Share of Sc replaced by Al needed for a given mean nearest-neighbour distance in ScN (rock salt)

This entry records a search for the share of Sc replaced by Al at which ScN (rock salt) attains a mean nearest-neighbour distance of 2.206 Å to within 0.010 Å, using PET-MAD-S 1.6 in UPET 0.3.1. For this question the available runs cover 0, 25, 50, 75 and 100 % only.

At 75 %, the starting point, the calculation yields 2.091 Å. That falls short of the target, but one run alone does not reveal the direction to take. A second run at 100 % yields 2.019 Å. A straight line through the last two runs reaches the target at about 35 %. The nearest available setting is 25 %, which gives 2.200 Å. With this the result falls inside the tolerance, so no further runs are needed.